Which of 8 crystals of space group R3m has a band gap of 3.992 eV, within 0.090 eV? The candidates were calculated one at a time with HSE12s in the unnamed code to answer this. The crystal structures used here had been relaxed beforehand with r2SCAN. Known values of the mean atomic mass for all candidates are collected in the following table.

| candidate | mean atomic mass (u) |
|---|---|
| ZnS | 48.7 |
| Zn5Cd2Te7 | 103.2 |
| RbKNb2O6 | 40.6 |
| KNaNb2O6 | 34.4 |
| Zn5Cd2Se7 | 78.9 |
| CsKNb2O6 | 45.4 |
| KLiNb2O6 | 32.8 |
| Zn5Cd2S7 | 55.4 |

Since earlier results for crystals of space group R3m mostly pair a higher mean atomic mass with a smaller band gap, candidates were chosen with this in mind.

1. The search begins with ZnS, which gives a band gap of 3.603 eV.
2. As the result falls short of the target, RbKNb2O6, with a lower mean atomic mass of 40.6 u, is calculated next and gives 4.045 eV.

This is the crystal the search was looking for, so no further candidates were examined.